The aim is to find the shear strain between [1-100] and [11-20] at which Al3GaO6 (R3) has a band gap of 4.47 eV (tolerance 0.01 eV). Calculations were run with PBE in CP2K. The available settings are limited to 0, +2.25, +4.5 and +6.75 %.

The search begins at 0 %, which yields 4.51 eV. The first run used a setting at one end of the available range, and its value was too high. Only settings on one side therefore remain, and the next is +2.25 %, which gives 4.47 eV. The value is accepted, being within the tolerance, and the search ends.